# Which of the crystals that contain lutetium has the wanted Young's modulus: work so far

Using SevenNet-l3i5 in SevenNet, we calculate the Young's modulus of 11 crystals that contain lutetium one at a time until we find one at 202.1 GPa, within 7.0 GPa. For each candidate, the mean nearest-neighbour distance is known from previous calculations, as listed below.

<table>
<tr><th>candidate</th><th>structure</th><th>mean nearest-neighbour distance (Å)</th></tr>
<tr><td>LuNbGe2O8</td><td>I-4m2</td><td>1.8305</td></tr>
<tr><td>LuScTi2O7</td><td>C2/m</td><td>1.8978</td></tr>
<tr><td>Lu2Sn2O7</td><td>C2/m</td><td>2.0090</td></tr>
<tr><td>LuYSi2O7</td><td>C2/c</td><td>1.7493</td></tr>
<tr><td>Lu2Mn2O7</td><td>Fd-3m</td><td>1.9924</td></tr>
<tr><td>LuYO3</td><td>P2/m</td><td>2.2347</td></tr>
<tr><td>LaLuAl2O6</td><td>P-3m1</td><td>1.9513</td></tr>
<tr><td>LuAl4In3O12</td><td>R3</td><td>1.9496</td></tr>
<tr><td>LuNbO4</td><td>P2_1</td><td>2.0387</td></tr>
<tr><td>Rb2LuYMg8Sb8</td><td>C2/m</td><td>2.9486</td></tr>
<tr><td>LuTeF</td><td>R-3m</td><td>2.6662</td></tr>
</table>

A useful guide comes from earlier results for crystals that contain lutetium: where the mean nearest-neighbour distance is larger, the Young's modulus is mostly lower.

The search begins with Lu2Mn2O7, with a Young's modulus of 250.2 GPa. Too high. We therefore moved to a larger mean nearest-neighbour distance and took LuYO3, with 2.2347 Å. It yields 109.9 GPa. A linear estimate from the two most recent results gives a mean nearest-neighbour distance of about 2.0755 Å. The nearest remaining crystal is LuNbO4, with 2.0387 Å, and it gives 202.6 GPa. This crystal is the one we were looking for, so the search stops here.